We search 11 crystals of two elements for one with a maximum zone-centre phonon frequency without LO shift of 574.94 cm⁻¹ to within 10.00 cm⁻¹, running PBEsol+D3(BJ) calculations in SIESTA one candidate at a time.

Here is the volume per atom of each candidate, as found in earlier calculations.

| candidate | volume per atom (Å³) |
|---|---|
| Mg2Si (antifluorite) | 20.69 |
| MgTe (zinc blende) | 32.78 |
| GaAs (zinc blende) | 22.45 |
| PbSe (zinc blende) | 39.13 |
| GaN (wurtzite) | 11.32 |
| InN (wurtzite) | 15.60 |
| Li2S (antifluorite) | 14.62 |
| MgI2 (R-3m) | 31.76 |
| Li2O (antifluorite) | 7.84 |
| MgSe (zinc blende) | 25.91 |
| InAs (wurtzite) | 27.93 |

For crystals of two elements, earlier results suggest a simple guide: a larger volume per atom usually comes with a lower maximum zone-centre phonon frequency without LO shift.

For InN, the first candidate, we obtain 560.18 cm⁻¹.

Since the result is below the target, we pick a crystal with a smaller volume per atom, namely Li2S (14.62 Å³). It gives 432.88 cm⁻¹.

The rule of thumb does not hold for Li2S, whose result moved away from the target. Other factors besides the volume per atom matter, so we carry on. Since the result is below the target, we pick a crystal with a smaller volume per atom, namely Li2O (7.84 Å³). It gives 579.24 cm⁻¹.

This crystal is the one we were looking for, and the search stops here.